Task: find the share of Te replaced by S at which the volume per atom of FeTe2 (Pa-3) reaches 15.797 Å³, within 0.400 Å³. Calculations use PBE in VASP. The run grid is fixed at 0, 12.5, 62.5, 87.5 and 100 %. Points between these settings cannot be run.

Start at 100 %. Result: 13.154 Å³. Run one was made at an extreme setting and came out too low. That leaves settings on one side only. 62.5 % is next, with a result of 15.906 Å³. The result is close enough to 15.797 Å³. The search ends here, after two runs. For reference, interpolation puts exactly 15.797 Å³ at about 64.0 %.